The aim is to find the biaxial strain in the (001) plane at which the mean nearest-neighbour distance of PbS (rock salt) reaches 2.9368 Å, within 0.0010 Å. Calculations with PBEsol in VASP 6.6.1 are used to answer this. Runs can be carried out at 0, +1.2, +2.4 and +3.6 %, and at no other settings.

A first calculation is made at 0 % and gives 2.9514 Å. Because the opening run at the extreme end of the range already produced a value above the target, the search could move in one direction only. At +1.2 % the result was 2.9438 Å. A linear estimate based on the last two results gives about +2.3 %. At +2.4 %, the nearest available setting, the value is 2.9363 Å. That value is acceptable, and the search is complete.